Tuning the band gap of Ba2HfTiO6 (P4/mmm) by varying the biaxial strain in the (100) plane

In this example, the biaxial strain in the (100) plane is sought at which the band gap of Ba2HfTiO6 (P4/mmm) reaches 1.81 eV, within 0.01 eV. The question is answered by calculations with LDA in the unnamed plane-wave code. For this question, the settings at which runs can be carried out are 0, +0.75, +1.5 and +2.25 %, and no others.

First, the calculation is run at 0 %, giving 1.88 eV.

A value that is too high was found at the first setting, which lies at the edge of the available range. All remaining candidates are on one side of it. +1.5 % is therefore chosen, and the result is 1.81 eV. The result is close enough to the target, 1.81 eV, and no further runs are needed. In total, two runs were made.